We ask at which isotropic strain the band gap of InSb (zinc blende) reaches 0.50 eV, within 0.03 eV, and answer with r2SCAN calculations in the unnamed plane-wave code. We restrict the search to -3, -2.5, -2, -1.5, -1, -0.5 and 0 %, since these are the only settings at which a run is possible.

At 0 %, our first run yields 0.00 eV.

Our first choice is the setting at one end of the range, and the result is too low. Only one side is left to search. We continue with −0.5 %, which gives 0.11 eV.

A linear estimate from the last two runs points to about −2.27 %. We run at −2.5 %, the closest setting we have, and get 0.49 eV.

This is within the tolerance, so the search stops here.

Here are all the runs from this section, in the order we carried them out.

\begin{tabular}{lr}
\hline
strain (\%) & band gap (eV) \\
\hline
0 & 0.00 \\
-0.5 & 0.11 \\
-2.5 & 0.49 \\
\hline
\end{tabular}